Target: an effective electron mass of 0.117 mₑ, within 0.007 mₑ. The candidates are 9 crystals that contain cadmium. We run PBEsol+D3 calculations in GPAW, one crystal after another. For each candidate, the band gap is known from earlier calculations. The table lists these values.

| candidate | band gap (eV) |
|---|---|
| CsCdBr3 (cubic perovskite) | 0.691 |
| CdGeO3 (R-3c) | 1.132 |
| ZnCdTe2 (P3m1) | 0.842 |
| CdS (P6_3mc) | 1.096 |
| ZnCdSe2 (P3m1) | 0.742 |
| CdZnS2 (P3m1) | 1.390 |
| CaCdSn2O6 (R3) | 1.957 |
| CsCdCl3 (cubic perovskite) | 1.674 |
| Al2CdS4 (spinel) | 2.490 |

In earlier results for crystals that contain cadmium, candidates whose band gap is larger mostly have an effective electron mass that is larger. We rely on this when choosing.

1. First up is CsCdCl3, with an effective electron mass of 0.242 mₑ.
2. This is too high. So we pick a crystal with a smaller band gap: CdS, at 1.096 eV. It gives 0.119 mₑ.

This crystal meets the target of 0.117 mₑ within the tolerance. We stop here, after two runs.